At which biaxial strain in the (001) plane does the maximum zone-centre phonon frequency without LO shift of ZrSiS (P4/nmm) reach 338.60 cm⁻¹, within 1.00 cm⁻¹? This is determined here through MACE-MPA-0 calculations in MACE 0.3.16. The runs were restricted to -1, -0.5, 0, +0.5 and +1 %, and no other settings can be evaluated.

The run at 0 % returns 330.26 cm⁻¹. The value falls short of the target, and one run alone does not indicate the direction of change. A second run at +1 % yields 319.02 cm⁻¹. Since the previous step was in the wrong direction, the search turns to -1 %. The result is 339.26 cm⁻¹. This lies within the tolerance, and the search ends here.